The aim is to find, among 12 crystals of 5 elements, one with a band gap of 2.483 eV within 0.100 eV. Candidates are calculated one after the other with r2SCAN in the unnamed code. The mean atomic mass of each candidate is already known and is listed below.

| candidate | mean atomic mass (u) |
|---|---|
| Zn3In3As2PTe3 (Cm) | 92.02 |
| LuScAlBiO6 (R3) | 55.19 |
| Al2GaInBAs5 (R3m) | 62.39 |
| YScSiGeO7 (P1) | 31.51 |
| Sc8Al2GaInN12 (P-1) | 31.93 |
| LaYSc8Ga2N12 (C2/m) | 37.29 |
| BaSr2CaSb2O (I4mm) | 87.45 |
| ZnCuAgGeS4 (I-4) | 54.71 |
| Co2Cu2AgAuSn2 (Pmmm) | 98.40 |
| Cs4GeSnI11Cl (Cm) | 119.69 |
| Ca2LiMg2B3N6 (Fmmm) | 18.01 |
| Zr2Hf4Ni3Pt3Ge6 (Pmm2) | 116.31 |

For crystals of 5 elements, earlier results indicate that the band gap is mostly smaller where the mean atomic mass is higher. The choice of candidates follows this.

Starting with BaSr2CaSb2O, the result is 1.268 eV.

Below the target, the search moves to a lower mean atomic mass and takes Al2GaInBAs5 (62.39 u). This gives 0.000 eV.

Al2GaInBAs5 does not follow the expected trend: its result moved away from the target. Other factors besides the mean atomic mass matter, and further candidates are calculated. Being below the target, this calls for a lower mean atomic mass. Ca2LiMg2B3N6, at 18.01 u, gives 2.553 eV.

With a result inside the tolerance, this is the crystal sought, found after three runs.